The task is to find the strain along [111] under uniaxial stress at which SnSb (rock salt) has a volume per atom of 29.454 Å³, within 0.010 Å³. The calculations use PBE in Quantum ESPRESSO. Results can be obtained at -2, -1, 0, +1 and +2 % only.

The search begins at 0 %, which gives 29.521 Å³. So far the value is too high. It is known that stretching a crystal usually gives it more volume. This points to -2 % as the next setting. The result is 29.404 Å³.

The linear estimate from the last two runs is about -1.1 %. The next run uses the nearest available setting, -1 %, and gives 29.455 Å³. This is within the tolerance. The search ends.